At which biaxial strain in the (0001) plane does the minimum direct gap of Mo4Se3S5 (P3m1) hit 1.091 eV, within 0.020 eV? We find out by running SCAN calculations in VASP 6.6.1. Before these calculations, the structures were relaxed with a different method, PBE+D3(BJ). Keep in mind that the calculations can only be done at -2.4, 0, +1.2 and +2.4 %.

First up is 0 %, giving 1.349 eV. That is too high, and one run does not show which way to move, so the second run goes at +2.4 %. It gives 1.093 eV. Good enough: it is inside the tolerance band around 1.091 eV, so no further runs are needed.